Which of 11 crystals that contain aluminium has a density of states near the Fermi level of 0.174 states/eV per atom, within 0.010 states/eV per atom? Candidates were calculated one after another with HSE12s in the unnamed code. As a starting point, the following table gives the volume per atom of each candidate from earlier calculations.

| candidate | volume per atom (Å³) |
|---|---|
| Al4Co2AgRu (I4/mmm) | 12.7 |
| Al2NiRh (Heusler) | 12.5 |
| Al4GaIr5 (P4/mmm) | 13.3 |
| V2Zn5Al (C222) | 15.4 |
| Al2NiPt (Heusler) | 13.1 |
| Al3NiAg2 (P4/mmm) | 14.9 |
| TiAl5 (C2/m) | 16.1 |
| Al3NiRh2 (P4/mmm) | 12.5 |
| Al5Ag (C2/m) | 16.6 |
| Al2NiCu (Heusler) | 12.4 |
| TiAl3 (Cu3Au type) | 15.4 |

The choice of the next candidate was based on earlier results for crystals that contain aluminium, in which a larger volume per atom mostly accompanies a higher density of states near the Fermi level.

We began with Al5Ag, whose density of states near the Fermi level comes out as 0.367 states/eV per atom.

With the value above the target, we turned to Al4GaIr5, whose volume per atom is smaller at 13.3 Å³, giving 0.180 states/eV per atom.

No other candidates were needed, because this crystal meets the target of 0.174 states/eV per atom within the tolerance.